# Finding the pressure that gives TiAl6Ru3 (Amm2) a chosen lattice parameter b

We want to know at which pressure the lattice parameter b of TiAl6Ru3 (Amm2) comes to 4.3653 Å, allowing a deviation of 0.0090 Å. Calculations with SevenNet-l3i5 in SevenNet 0.13.0 give the answer. The runs can only be made at the following settings: 0, 5, 10 and 20 GPa.

The search begins with a run at 0 GPa, which gives 4.4416 Å. At this point the value is too high. It is known that pressure usually shortens the lattice parameters, so the search moves to 5 GPa. The result there is 4.3923 Å.

A straight line through the last two runs reaches the target at about 7.7 GPa. The nearest available setting is 10 GPa, which gives 4.3468 Å. Here the search stops without success. The results for the neighbouring settings 5 GPa and 10 GPa fall on opposite sides of 4.3653 Å, and both miss the tolerance. The closer one is 10 GPa, at 4.3468 Å. A straight-line estimate between them gives about 8.0 GPa.